At which strain along [010] under uniaxial stress does the volume per atom of TaNbW2 (P2/m) reach 17.04 Å³, within 0.01 Å³? Calculations with PBE in VASP answer this. Calculations are available only at the following settings: -3, -1.5, 0, +1.5 and +3 %.

A first run at 0 % yields 16.98 Å³.

The value so far is too low. Since stretching a crystal usually gives it more volume, the next setting should lie on the side this indicates, so we try +1.5 %. It gives 17.04 Å³. This is within the tolerance of the target, so the search ends here.